Step by step: reaching a chosen volume per atom in Sr2ZrO4 (I4/mmm) by changing the strain along [001] under uniaxial stress

We want to find the strain along [001] under uniaxial stress at which Sr2ZrO4 (I4/mmm) has a volume per atom of 15.00 Å³, allowing 0.01 Å³ either way. Each run is a calculation with PBEsol in Quantum ESPRESSO. Runs are available at -2.4, -1.6, -0.8 and 0 % and at no other settings.

We start at 0 % and get 15.19 Å³. The result is too high, and stretching a crystal usually gives it more volume. Following that, we choose −1.6 % for the next run and obtain 15.06 Å³.

Drawing a straight line through the last two results, we expect the target near −2.34 %. We run at −2.4 %, the closest setting we can use, and get 15.00 Å³. This is within the tolerance of the target, so the search ends here after three runs.